### How we set the in-plane stress of MgTe (wurtzite) by changing the biaxial strain in the (10-10) plane

What we set out to find was the biaxial strain in the (10-10) plane that brought the in-plane stress of MgTe (wurtzite) to -1.5 GPa within 0.2 GPa, using PET-MAD-S 1.6 calculations in UPET. Only the settings -3, -1.5, +1.5 and +3 % are admissible for the calculations.

We started at +1.5 % and got 0.8 GPa.

At this point the value was too high. We knew that more stretching needs more tensile stress, so we moved to -3 %, which gave -1.6 GPa. The run at -3 % gave -1.6 GPa, which met the target of -1.5 GPa. In all we had made two runs.